For Ba2ZrTiO6 (Pmm2), the biaxial strain in the (001) plane is varied until the volume per atom comes to 14.277 Å³ within 0.010 Å³. Runs use MACE with MACE-MPA-0. The available settings are -2.25, -1.5, -0.75 and 0 %. Runs at other settings are not possible.

At 0 %, the first calculation gives 14.505 Å³.

The current value is too high. Since stretching a crystal usually gives it more volume, the next run uses −0.75 %, which gives 14.384 Å³.

From a straight line through the last two results, the target lies near −1.41 %. At −1.5 %, the closest available setting, the result is 14.281 Å³.

This is within the tolerance, so the search ends.